This search looks for a volume per atom of 22.8 Å³, within 0.6 Å³, among 13 crystals of space group P3m1. Each candidate is calculated in turn, using LDA in VASP. Candidates and their known mean atomic mass:

```
candidate    mean atomic mass (u)
AlIn3As3N                   76.28
Zn3CdTe2Se2                 90.21
Zn2SeS                      60.45
SrGaGeH                     57.75
Al4PN3                      22.62
MgHfN2                      57.70
HfSiC2                      57.65
SnPbTeSe                   133.12
ZrHf2Se5S                   97.24
TiNbN2                      42.20
NbSiC2                      36.25
InAuSe2                    117.43
AlB3As3N                    37.27
```

Among crystals of space group P3m1, a higher mean atomic mass mostly goes with a larger volume per atom. Earlier results show this, and the search uses it.

1. First candidate: MgHfN2. Result: 12.0 Å³.
2. This is too low. So a crystal with a higher mean atomic mass is next: ZrHf2Se5S, with 97.24 u. It gives 23.0 Å³.

This crystal meets the target of 22.8 Å³. The search ends here.